This section determines the biaxial strain in the (001) plane that gives GeC7 (P-43m) a mean nearest-neighbour distance of 1.656 Å, within 0.001 Å, from PBE calculations in GPAW. The available settings are limited to -1, -0.5, 0, +0.5 and +1 %.

Our starting point is +1 %, with a result of 1.663 Å. We know that stretching a crystal usually moves its atoms apart. As the present value is too high, the search continues with +0.5 % and obtains 1.659 Å. A linear estimate from the last two runs places the target near +0.12 %. We run the closest available setting, 0 %, and obtain 1.656 Å. This lies within the tolerance of the target, and the search ends here.